Task: find the share of Sr replaced by Ca at which the volume per atom of SrMg2 (P6_3/mmc) reaches 28.3 Å³, within 0.1 Å³. Calculations with PBEsol in VASP 6.6.1 answer this. Only the following settings are available for runs: 0, 25, 50, 75 and 100 %.

The first run, at 25 %, gives 29.7 Å³. The result exceeds the target. A second run at 75 %, to find the direction, gives 28.3 Å³. With this result inside the tolerance, the search ends. It took two runs.